## Mean nearest-neighbour distance of ScAuGe (P6_3mc) as a function of pressure

Runs with r2SCAN in the unnamed plane-wave code are used to find the pressure at which ScAuGe (P6_3mc) reaches a mean nearest-neighbour distance of 2.618 Å. A deviation of up to 0.003 Å is accepted. The settings available for runs are 0, 2.5, 5 and 10 GPa, and no others.

The search begins with a run at 0 GPa, which gives 2.676 Å. The current value is too high. The next setting follows from physics, because pressure usually brings the atoms closer together. We choose 2.5 GPa. It yields 2.659 Å. Drawing a straight line through the last two results gives about 8.5 GPa. The nearest setting we can use is 10 GPa. There the value is 2.617 Å. This falls within the tolerance of the target value, 2.618 Å. The search ends after three runs.